**Finding the pressure that gives VC (rock salt) the wanted density**

I am searching for the pressure that brings the density of VC (rock salt) to 6.111 g/cm³, within 0.020 g/cm³. Each run is an optB88-vdW calculation in CP2K. Runs are possible at 0, 5, 10, 15 and 20 GPa and at no other setting.

First setting tried: 0 GPa. Result: 5.774 g/cm³. The current value is too low, and pressure raises the density. That points me to 10 GPa, which came out at 5.955 g/cm³. The last two runs, joined by a straight line, point to about 18.6 GPa. The closest I can take is 20 GPa, which gives 6.120 g/cm³. 20 GPa gives 6.120 g/cm³ and meets the target of 6.111 g/cm³. Total: three runs.